## A target density of states near the Fermi level among films with (100) faces that contain germanium

The aim of this search is to find which of 14 films with (100) faces that contain germanium has a density of states near the Fermi level of 0.39 states/eV per atom, within 0.02 states/eV per atom. The density of states near the Fermi level is calculated with PBEsol in VASP for one candidate at a time. The following table collects the mean nearest-neighbour distance of every candidate, taken from earlier calculations.

```
candidate,crystal structure,film,mean nearest-neighbour distance (Å)
Pt2SiGe(100),Pmma,7.3 Å,2.4555
Si2GeSnC2(100),I-4m2,6.9 Å,2.0083
PdIrGe(100),P4/nmm,5.8 Å,2.4581
Ti2Ag2SiGe(100),Pmn2_1,7.6 Å,2.5365
PtIrGe2(100),Pmn2_1,3.7 Å,2.4634
Ti2Si3Ge(100),C2,4.2 Å,2.4611
Pt3Si2Ge(100),–,"8 Å, Ge at the surface",2.4306
SrNi2Ge2(100),I4/mmm,4.1 Å,2.4300
Cu3Ge(100),Pmmn,4.2 Å,2.5598
Si5Ge3C2(100),I-4m2,3.6 Å,2.1345
MoGe2(100),Pnma,12.6 Å,2.5745
TaPdMoSi2Ge(100),–,"8 Å, Pd at the surface",2.6127
Ni2SiGe(100),P2_1,9.2 Å,2.3316
NbWSi2Ge2(100),–,"12 Å, Ge at the surface",2.5999
```

Earlier results suggest a useful rule for films with (100) faces that contain germanium: where the mean nearest-neighbour distance is larger, the density of states near the Fermi level is mostly higher as well. The search followed this rule in choosing candidates.

The search begins with Si2GeSnC2(100), for which the calculation gives 0.23 states/eV per atom.

The value falls short of the target, and the search therefore moves to a larger mean nearest-neighbour distance. For Si5Ge3C2(100), with a mean nearest-neighbour distance of 2.1345 Å, the result is 0.19 states/eV per atom.

The calculation for Si5Ge3C2(100) departs from the expected trend and moves away from the target. This indicates that other factors besides the mean nearest-neighbour distance play a part. The search continues with the remaining candidates. Since the result lies below the target, the next candidate should have a larger mean nearest-neighbour distance. This is Ni2SiGe(100), with 2.3316 Å, and its calculation gives 0.38 states/eV per atom.

This crystal therefore meets the target of 0.39 states/eV per atom, and no further candidates need to be examined.